Search over pressure for GaBiTeSe2 (P3m1). Target mean nearest-neighbour distance: 2.7866 Å within 0.0007 Å. Each run is an r2SCAN+D3(BJ) calculation in GPAW. The choice is limited to 0, 0.5, 1 and 1.5 GPa. Runs at other settings are not possible.

The first run is at 0 GPa. It gives 2.7960 Å. The result is too high. From physics, pressure usually brings the atoms closer together. That points to 1 GPa as the next setting. 1 GPa gives 2.7866 Å. This is within the tolerance. The search ends here.